This entry searches 12 crystals of space group P-6m2 that contain oxygen for a shear modulus of 15.7 GPa, within 2.0 GPa. Each candidate is calculated in turn with MACE-MPA-0 in MACE.

The mean nearest-neighbour distances of the candidates come from earlier calculations. They are as follows.

| candidate | mean nearest-neighbour distance (Å) |
|---|---|
| GaInCu2O4 | 1.93 |
| Ga2CuAgO4 | 1.98 |
| BaCaO2 | 2.57 |
| LiInO2 | 2.12 |
| AlGaAg2O4 | 2.02 |
| MgIn2GeO6 | 1.99 |
| YAgO2 | 2.32 |
| ScTaNO | 2.19 |
| Na2CdSnO4 | 2.13 |
| CuAgBi2O4 | 2.07 |
| Ca3ZnO4 | 2.23 |
| Al2InCuO4 | 1.96 |

The choice is guided by earlier results for crystals of space group P-6m2 that contain oxygen. In these, a larger mean nearest-neighbour distance mostly comes with a lower shear modulus.

First candidate: MgIn2GeO6, with a shear modulus of 47.8 GPa.

This is too high. A crystal with a larger mean nearest-neighbour distance is next: Na2CdSnO4, with 2.13 Å. It gives 22.4 GPa.

Linear estimate from the last two results: mean nearest-neighbour distance of about 2.17 Å. Nearest remaining candidate: ScTaNO, at 2.19 Å. Result: 146.3 GPa.

The run for ScTaNO went the wrong way. The mean nearest-neighbour distance evidently does not settle the outcome by itself. With the result too high, BaCaO2 came next because of its larger mean nearest-neighbour distance (2.57 Å). It gave 15.9 GPa.

The crystal meets the target. No further candidates are needed.